For MoP (WC type), which pressure brings the maximum zone-centre phonon frequency without LO shift to 391.4 cm⁻¹, within 1.0 cm⁻¹? We calculate it with PET-MAD-S 1.6, using UPET 0.3.1. Only 0, 2.5, 5 and 10 GPa are possible settings for a run here.

At 0 GPa the result is 369.3 cm⁻¹. The first run used a setting at the end of the range. Its result was too low. Only settings on one side remain. The next run uses 5 GPa. It gives 380.6 cm⁻¹. From the last two runs, a straight line gives about 9.8 GPa. Closest available is 10 GPa, which gives 391.7 cm⁻¹. That is within the tolerance, so the search stops here.